### The biaxial strain in the (0001) plane that gives AlInFe2Co4 (R-3m) a chosen volume per atom

At what biaxial strain in the (0001) plane does the volume per atom of AlInFe2Co4 (R-3m) come to 13.082 Å³, within a tolerance of 0.030 Å³? Calculations with SevenNet-l3i5 in SevenNet 0.13.0 are used to find out. Calculations for this entry are available only at 0, +1.2, +2.4 and +3.6 %.

The first run, at 0 %, gives 12.517 Å³. Given that stretching a crystal usually gives it more volume, a result that is too low calls for a move toward +2.4 %. The run there gives 12.878 Å³. By a linear estimate from the last two runs, the target should lie near +3.8 %. Using the closest available setting, +3.6 %, gives 13.086 Å³. The result lies within the allowed deviation from the target, so the search ends after three runs.